Finding the strain along [100] under uniaxial stress that gives WTeS (Cm) the effective hole mass we want

The question here is at which strain along [100] under uniaxial stress the effective hole mass of WTeS (Cm) reaches 0.919 mₑ, within 0.010 mₑ. We'll answer it with LDA calculations in SIESTA 5.4.2. All structures had already been relaxed with PBE+D3(BJ) before these calculations. We can only run it at -2.4, -1.6, -0.8 and 0 %, so those are the settings to pick from.

We start at 0 % and get 1.018 mₑ. Here the first run already used the outermost setting and landed too high. With only one side left to try, we take -0.8 %, and the result is 0.987 mₑ.

The linear estimate from the last two runs puts the target at about -2.55 %. At -2.4 %, the nearest option, we get 0.902 mₑ. The results at -2.4 % and -0.8 % straddle the target, so we go to -1.6 %, between the two, and get 0.950 mₑ. So the search ends without a match. The settings -2.4 % and -1.6 % sit next to each other and bracket 0.919 mₑ, yet both miss the tolerance. The best we have is -2.4 % with 0.902 mₑ, and interpolating linearly puts the target at roughly -2.12 %.